At which share of Ti replaced by Mg does the lattice parameter a of Ti (hcp) reach 2.959 Å, within 0.001 Å? Calculations with EAM in LAMMPS 22 Jul 2025 answer this. Runs could be performed at 0, 2.78, 4.17 and 6.25 % and at no other settings.

The search begins at 0 %, which gives 2.940 Å.

With the first run placed at the extreme end of the range and its result too low, the search could only move in one direction. 2.78 % was therefore tried next, giving 2.948 Å.

Drawing a straight line through the last two results puts the target near 6.6 %, so the next run is at 6.25 %, the closest setting available. It gives 2.959 Å.

The result falls within the tolerance, which concluded the search.